# Crystals of space group P6_3/mmc: selection by Young's modulus

Calculations with LDA in GPAW are made for one candidate at a time to find which of 12 crystals of space group P6_3/mmc has a Young's modulus of 76.6 GPa to within 8.0 GPa. For each candidate, the mean nearest-neighbour distance from earlier calculations is as follows.

| candidate | mean nearest-neighbour distance (Å) |
|---|---|
| MoS2 | 2.377 |
| BaLiAs | 2.883 |
| BaAgAs | 2.877 |
| WSe2 | 2.508 |
| NaAuSe | 2.743 |
| SrAgAs | 2.801 |
| BP | 1.837 |
| KNbO2 | 2.228 |
| Li3As | 2.497 |
| TaBeSi | 2.280 |
| TiBeSi | 2.274 |
| WS2 | 2.385 |

Among crystals of space group P6_3/mmc, a larger mean nearest-neighbour distance has mostly gone with a lower Young's modulus in earlier results, and the search uses this to choose the next candidate.

1. Run 1: BaAgAs, 87.6 GPa.
2. This is too high, so a crystal with a larger mean nearest-neighbour distance is next: BaLiAs, with 2.883 Å. It gives 74.6 GPa.

That matches the target of 76.6 GPa, so this crystal is the one sought. The search is complete after two runs.